# Finding the thickness of a film with (001) faces that gives MgO (rock salt) the right band gap

At what thickness of a film with (001) faces does MgO (rock salt) arrive at a band gap of 3.94 eV, give or take 0.01 eV? The search below answers this with PBEsol calculations in CP2K. These calculations started from structures already relaxed with LDA. Because runs can only be performed at 6.2, 8.3, 10.4 and 12.5 Å, the question comes down to choosing among these settings.

To begin with, a run at 6.2 Å gives 3.75 eV.
Since the opening run was already at an extreme setting and fell short, the search could only move in one direction from there. It turned next to 10.4 Å, which yields 3.91 eV.
That moved in the right direction without quite getting there, and a run further on at 12.5 Å gives 3.94 eV.
That is within the tolerance, so the search ends there, after three runs.